The question is which of 10 crystals that contain zirconium reaches a bulk modulus of 245 GPa within 4 GPa. Each candidate gets its own PET-OMat-S calculation in UPET 0.3.1.

The formation energy of each candidate is known from earlier calculations:

| candidate | structure | formation energy (eV/atom) |
|---|---|---|
| ZrVN2 | P4/mmm | -1.32 |
| ZrCoSi2 | Pmn2_1 | -0.64 |
| Zr2CrMo5N8 | P2/m | -0.68 |
| ZrTiSi | P4/nmm | -0.77 |
| ZrTa3Si4 | Pmmm | -0.28 |
| Zr5SnN6 | C2/m | -1.31 |
| ZrTi2VSi6Ge2 | C2 | -0.46 |
| Zr8C3N5 | C2/m | -1.53 |
| ZrHfN2 | P4/nmm | -1.81 |
| Zr5Hf2CN6 | Cm | -1.72 |

I rely on a trend seen in earlier results for crystals that contain zirconium: those with a higher formation energy mostly have a lower bulk modulus.

Starting with ZrVN2, I obtain a bulk modulus of 240 GPa. The value falls short, so the next candidate is Zr8C3N5, with the lower formation energy of -1.53 eV/atom. I get 232 GPa. The result for Zr8C3N5 moved away from the target, against the rule of thumb, so the formation energy is not all that counts. I continue the search. To bring the value up I go to a lower formation energy: Zr5Hf2CN6 at -1.72 eV/atom gives 236 GPa. The result is too low. Next is ZrHfN2, whose formation energy is lower at -1.81 eV/atom, and it gives 245 GPa. This is the crystal I was looking for.